# Searching crystals that contain tin for a target band gap

The band gap of 10 crystals that contain tin is calculated one by one with PBEsol in CP2K until one comes within 0.1 eV of 0.7 eV. Earlier calculations give the following mean nearest-neighbour distance for each of the candidates.

```
candidate      structure  mean nearest-neighbour distance (Å)
SiSnSe            P4/nmm                                 2.76
HfSnS4             I-4m2                                 2.52
MoSnSe4             Imma                                 2.58
PdSn                Pnma                                 2.70
Si5Ge2SnC2           R3m                                 2.13
Mg2GeSnS6             R3                                 2.47
Si4GeSnO12            C2                                 1.65
Hf2GeSnO8             P2                                 1.96
PtSn              P6/mmm                                 2.83
NbCoSn      half-Heusler                                 2.57
```

Since earlier results for crystals that contain tin show that those with a larger mean nearest-neighbour distance mostly have a smaller band gap, the mean nearest-neighbour distance of each candidate offered a guide to where its band gap would lie. Starting with PtSn, the calculation gives 0.0 eV. This is too low, so a crystal with a smaller mean nearest-neighbour distance is next: MoSnSe4, whose mean nearest-neighbour distance is 2.58 Å. It gives 0.0 eV. The result lies below the target. The next candidate therefore has a smaller mean nearest-neighbour distance: Mg2GeSnS6, at 2.47 Å, which gives 0.8 eV. This matches the target of 0.7 eV, so the search stops with this crystal.